Which of 14 crystals that contain zinc reaches a minimum direct gap of 0.48 eV, within 0.06 eV? We answer this with PBE+D3(BJ) in VASP 6.6.1, calculating one candidate at a time. Earlier calculations give the formation energy of each candidate, listed below.

\begin{tabular}{lrr}
\hline
candidate & structure & formation energy (eV/atom) \\
\hline
MgZnBrN & R3m & -0.6908 \\
Zn2PbI6 & R3m & -0.7884 \\
Zn5CdSe6 & Amm2 & -0.3225 \\
ZnSiN2 & P3m1 & -0.5522 \\
ZnSnO2 & P4/nmm & -1.2108 \\
ZnPbNCl & P3m1 & -0.2035 \\
ZnSnS3 & P3m1 & -0.5360 \\
ZnPb3O4 & P4mm & -1.1075 \\
ZnSnTeSe & R3m & -0.2566 \\
ZnGa2S4 & I-42m & -0.8206 \\
ZnSn5O6 & Cm & -1.3026 \\
ZnCdSeS & P3m1 & -0.6240 \\
ZnCd3Cl8 & C2/m & -1.1749 \\
Zn2IN & P3m1 & -0.0412 \\
\hline
\end{tabular}

The search draws on a trend from earlier results: crystals that contain zinc with a higher formation energy mostly have a smaller minimum direct gap.

MgZnBrN comes first and gives a minimum direct gap of 1.24 eV.

The result exceeds the target. We pick Zn5CdSe6, with a higher formation energy of −0.3225 eV/atom, and obtain 0.48 eV.

This crystal reaches the target of 0.48 eV within the tolerance, and the search stops.